Finding the biaxial strain in the (001) plane that gave NbMnAlCo (F-43m) a set maximum zone-centre phonon frequency without LO shift

Task: find the biaxial strain in the (001) plane at which the maximum zone-centre phonon frequency without LO shift of NbMnAlCo (F-43m) reached 360.48 cm⁻¹, within 0.80 cm⁻¹. Calculations were run with LDA in SIESTA. Runs were possible only at -1.5, -1, -0.5 and 0 %.

First run at 0 %: 344.56 cm⁻¹. The first run had used a setting at one end of the range, and its result was too low. Only settings on one side were left, so -0.5 % came next. It gave 350.25 cm⁻¹. Fitting a straight line to the last two runs gave about -1.40 %. The closest setting on hand, -1.5 %, was run next and gave 360.86 cm⁻¹. The result lay within the tolerance, so the search stopped there.